## Which share of Ta replaced by V brings the lattice parameter c of TaN (WC type) to a set value

At which share of Ta replaced by V does TaN (WC type) have a lattice parameter c of 2.796 Å, within 0.010 Å? To find out, we run HSE06 calculations in the unnamed code at several settings. Calculations are available only at 0, 33.3, 66.7 and 100 %, so the answer has to be chosen from among these settings.

We begin at 66.7 % and obtain 2.708 Å. That lies below the target. To learn which way to move, we add a run at 33.3 %, which gives 2.793 Å. This meets the target of 2.796 Å within the tolerance, which ends the search.